The aim here is to find the strain along [110] under uniaxial stress at which Ba2ZrHfO6 (Fm-3m) has a volume per atom of 14.103 Å³ to within 0.020 Å³. We address this with PET-OMAD-S+D3(BJ) in UPET. Runs are available at -1.5, 0, +1.5 and +3 % and at no other settings.

A first run at +3 % returns 14.429 Å³. The value so far is too high. Since stretching a crystal usually gives it more volume, the next run moved to +1.5 %, which gave 14.322 Å³. From a straight line through the last pair of results, the target should be reached near -1.6 %. The nearest setting available to us is -1.5 %, and it yields 14.117 Å³. This meets the target of 14.103 Å³ within the tolerance, which concludes the search.